Finding a crystal with a given volume per atom among crystals of space group R-3c

The task was to identify, among 9 crystals of space group R-3c, a crystal with a volume per atom of 13.9 Å³ ± 0.5 Å³. I calculated candidates one by one using PBEsol in Quantum ESPRESSO 7.5.

The table below lists the mean atomic mass of each candidate, which was already known.

| candidate | mean atomic mass (u) |
|---|---|
| LaScO3 | 46.37 |
| LaInO3 | 60.35 |
| Ti2O3 | 28.75 |
| LiNO3 | 13.79 |
| AlH3 | 7.50 |
| Cu2Br3 | 73.36 |
| GaCl3 | 44.02 |
| LiTaO3 | 47.18 |
| TaCuO3 | 58.50 |

To choose among the candidates, I rely on earlier results for crystals of space group R-3c, which show that those with a higher mean atomic mass mostly have a larger volume per atom. My first calculation was for TaCuO3. It gave 10.9 Å³. To bring the value up, I picked Cu2Br3, with a higher mean atomic mass (73.36 u), and got 20.8 Å³. Linear estimate: mean atomic mass of about 63.00 u. Nearest remaining candidate: LaInO3, 60.35 u. Result: 13.9 Å³. This crystal is the one I was looking for.